The thickness of a film with (0001) faces at which the band gap of HfC (P6_3/mmc) reaches 0.43 eV, within 0.03 eV, is determined from calculations with PBEsol in PySCF. The crystal structures were relaxed beforehand with PBE. The set of settings for which runs are possible is limited to 4.6, 7, 9.3 and 11.6 Å.

The first calculation, at 7 Å, gives 0.76 eV. A second run is required because the first value lies above the target and a single point does not indicate the direction. At 9.3 Å, 0.43 eV is obtained. This is within the tolerance of the target, 0.43 eV, and the search was ended after two runs.